### Finding a crystal with a chosen band gap among crystals of two elements

The goal is to find which of 10 crystals of two elements has a band gap of 7.2 eV, within 0.3 eV. The band gap is calculated with TPSS in Quantum ESPRESSO 7.5, one candidate at a time. These calculations start from structures that had already been relaxed with PBEsol.

The following table gives the mean atomic mass of each candidate, which is already known.

| candidate | mean atomic mass (u) |
|---|---|
| HfO2 (P4_2/mnm) | 70 |
| Au3Pd (Cu3Au type) | 174 |
| ZrO2 (P4_2/nmc) | 41 |
| MnPd (WC type) | 81 |
| ZrN (rock salt) | 53 |
| KC (Immm) | 26 |
| SiO2 (I4_1/amd) | 20 |
| HfN (wurtzite) | 96 |
| BeO (zinc blende) | 13 |
| Si5C3 (P-43m) | 22 |

Among crystals of two elements, a higher mean atomic mass mostly goes with a smaller band gap. This is known from earlier results. It helps us choose the next candidate.

First, ZrO2 is calculated. The result is 4.3 eV. The last result is below the target. So I looked for a lower mean atomic mass. BeO has a mean atomic mass of 13 u and gives 7.0 eV. This crystal meets the target. No further candidates need to be checked.